Locating a crystal with a chosen density among crystals that contain calcium

The question here is which of 8 crystals that contain calcium has a density of 3.6 g/cm³ to within 0.1 g/cm³. We calculate the density candidate by candidate with PBE, using VASP. Below, the candidates are listed together with their known mean atomic mass.

```json
[
  {"candidate": "CaGeH4", "structure": "I4_1/amd", "mean atomic mass (u)": 19.5},
  {"candidate": "CaPtS3", "structure": "P4mm", "mean atomic mass (u)": 66.3},
  {"candidate": "Ca3Zr2N", "structure": "P-3m1", "mean atomic mass (u)": 52.8},
  {"candidate": "CaSi3N2", "structure": "P-4m2", "mean atomic mass (u)": 25.4},
  {"candidate": "KCaZn4", "structure": "I4/mmm", "mean atomic mass (u)": 56.8},
  {"candidate": "CaBe2O3", "structure": "R-3m", "mean atomic mass (u)": 17.7},
  {"candidate": "CaH4", "structure": "Pm-3m", "mean atomic mass (u)": 8.8},
  {"candidate": "CaH5", "structure": "C2", "mean atomic mass (u)": 7.5}
]
```

Earlier work on crystals that contain calcium shows that their mean atomic mass and density mostly rise together: a higher mean atomic mass tends to mean a higher density. This informs our choice.

We begin with CaGeH4, whose density comes out at 2.8 g/cm³.

Since the value is too low, the next candidate should have a higher mean atomic mass. We chose CaSi3N2, with 25.4 u, and found 2.6 g/cm³.

The result for CaSi3N2 moved away from the target, against the rule of thumb, so the mean atomic mass is not all that matters here. We continue the search. Since the value is too low, the next candidate should have a higher mean atomic mass. We chose Ca3Zr2N, with 52.8 u, and found 3.6 g/cm³.

The result falls within the tolerance, so this is the crystal the search was after.